## Finding the pressure that gives Ba2ZrSnO6 (Fm-3m) a chosen band gap

We want to find the pressure at which Ba2ZrSnO6 (Fm-3m) has a band gap of 4.7 eV, give or take 0.1 eV. To do so, we run calculations with PBEsol in GPAW 26.7.0. The calculations can only be carried out at a fixed set of settings, namely 0, 2, 4, 6 and 8 GPa.

We begin at 0 GPa, which gives 4.1 eV. The first run already used a setting at one end of the available range, and its result came out too low. That leaves only settings on one side to try, so the next run uses 2 GPa. It gives 4.3 eV. A linear estimate from the last two runs puts the target near 6.0 GPa. The nearest setting we can use is 6 GPa, and it yields 4.5 eV. The last two points, joined by a straight line, suggest about 10.0 GPa. So the next run is at 8 GPa, the nearest setting, with a result of 4.7 eV. With this, the target of 4.7 eV is met within the tolerance, and no further runs are needed.